Finding the share of Se replaced by S that gives CdSe (zinc blende) a chosen density

The aim here is to find the share of Se replaced by S at which the density of CdSe (zinc blende) comes to 4.80 g/cm³, within 0.05 g/cm³. Each step is a Stillinger-Weber calculation run in LAMMPS 22 Jul 2025. Calculations are available only at 0, 25, 50, 75 and 100 %, so the answer has to be one of these settings.

The first run, at 25 %, gives 5.53 g/cm³. The value is above the target. With only one point we cannot tell the direction, so we try 50 % as well, which gives 5.32 g/cm³. That was in the right direction but fell short, so the next run is at 75 %, further along, which gives 5.08 g/cm³. Still short of the target, we push on to 100 %, where the result is 4.83 g/cm³. We have thus reached 4.80 g/cm³ within the tolerance, and the search finishes here.

Here, in the order they were made, are all the runs discussed above.

| share replaced (%) | density (g/cm³) |
|---|---|
| 25 | 5.53 |
| 50 | 5.32 |
| 75 | 5.08 |
| 100 | 4.83 |